## Picking a crystal by its Debye temperature among crystals of space group R3 that contain oxygen

Here's the question. We have 11 crystals of space group R3 that contain oxygen. Which one has a Debye temperature of 631 K, within 7 K? We calculate the Debye temperature with rigid-ion Morse in LAMMPS 22 Jul 2025, one candidate at a time. Each candidate has a known mean nearest-neighbour distance from earlier calculations. They are listed below.

| candidate | mean nearest-neighbour distance (Å) |
|---|---|
| CaZn5O6 | 1.981 |
| ZrTiNi2O6 | 1.984 |
| ZrTiCoNiO6 | 1.986 |
| MgTi2CoO6 | 1.929 |
| AlCuSn2O6 | 1.955 |
| TiCo2SnO6 | 1.976 |
| Zn4SiGe3O12 | 1.864 |
| SrSc2TiO6 | 2.038 |
| Zn4Si3GeO12 | 1.808 |
| Mg2ZrGeO6 | 1.946 |
| SrTiFe2O6 | 1.971 |

We look at earlier results for crystals of space group R3 that contain oxygen. Those with a larger mean nearest-neighbour distance mostly show a lower Debye temperature. So we choose with that in mind.

1. Start with AlCuSn2O6. It comes out at 483 K.
2. Below target. Next is Zn4SiGe3O12, whose mean nearest-neighbour distance is smaller, at 1.864 Å. We get 676 K.
3. That's above the target. We go for a larger mean nearest-neighbour distance: MgTi2CoO6, with 1.929 Å. Result: 633 K.

That is close enough to 631 K. We are done after three runs.